We seek the biaxial strain in the (0001) plane for which the calculated band gap of ZnSe (wurtzite) equals 1.399 eV within 0.010 eV. All runs use vdW-DF-cx in SIESTA 5.4.2. For this question, the available settings are 0, +1, +2 and +3 % only.

We begin at +2 %, which yields 1.238 eV.

This is too low. One run does not show which direction to take, so a second run is made at 0 %, giving 1.397 eV.

This meets the target of 1.399 eV within the tolerance. The search is complete.